### Crystals of space group P422 screened by shear modulus

The task: among 10 crystals of space group P422, find one whose shear modulus is 33.4 GPa, within 3.0 GPa. We run MACE-MPA-0 in MACE for one crystal at a time.

Here is the mean nearest-neighbour distance of each candidate, as found in earlier calculations.

```
candidate   mean nearest-neighbour distance (Å)
HfWTe8                                   2.8605
HfWSe8                                   2.5764
TaNbS8                                   2.2997
TaNbSe8                                  2.5869
HfNbGe2O8                                1.8844
ZrHfGe2O8                                1.8771
TiWTe8                                   2.8388
HfWS8                                    2.3152
Nb8FeCoSi2                               2.5816
CoNiW8Si2                                2.4720
```

Earlier results give us a rule of thumb for crystals of space group P422. When the mean nearest-neighbour distance is larger, the shear modulus is mostly lower. This guides which candidate we try.

The first candidate is Nb8FeCoSi2. Its shear modulus comes out as 86.8 GPa. We are above the target. So we look for a larger mean nearest-neighbour distance. HfWTe8, at 2.8605 Å, gives 23.4 GPa. A straight line through the last two results puts the target at a mean nearest-neighbour distance of about 2.8165 Å. Of the crystals left, TiWTe8 comes nearest, at 2.8388 Å. It gives 21.4 GPa. For TiWTe8, the value went the wrong way. The rule of thumb did not hold here. The mean nearest-neighbour distance is only part of the story, so we continue. We are below the target. So we look for a smaller mean nearest-neighbour distance. TaNbSe8, at 2.5869 Å, gives 32.1 GPa. The search is over after four runs: this crystal is the one we were looking for.